# Tuning the volume per atom of Zn4TeSe2S (Pm) by biaxial strain in the (010) plane

We searched for the biaxial strain in the (010) plane that brought the volume per atom of Zn4TeSe2S (Pm) to 22.69 Å³, to within 0.04 Å³, using PBEsol calculations in VASP 6.6.1. Only a fixed set of settings was available for the simulations: -1.5, -0.75, 0, +0.75 and +1.5 %.

The first run, at 0 %, gave 22.92 Å³. With the current value too high, the search drew on a basic fact: stretching a crystal usually gives it more volume. Following it, the next run was made at -0.75 % and gave 22.70 Å³. This matched 22.69 Å³ closely enough, and the search was complete.